# Locating the thickness of a film with (110) faces that yields a desired minimum direct gap for CdS (zinc blende)

At which thickness of a film with (110) faces does the minimum direct gap of CdS (zinc blende) reach 3.438 eV, within 0.010 eV? We answer this with PBE0@PBE calculations in GPAW. The crystal structures were relaxed beforehand with PBEsol. Calculations are available only at 6.2, 8.3, 10.4 and 12.5 Å.

We start at 8.3 Å and obtain 3.336 eV.

With the result below the target and only one point available, a run at 10.4 Å tests the direction. It returns 3.223 eV.

The wrong direction was taken, so the next run lies on the other side, at 6.2 Å. It gives 3.434 eV.

No further adjustment is required, as this result meets the tolerance.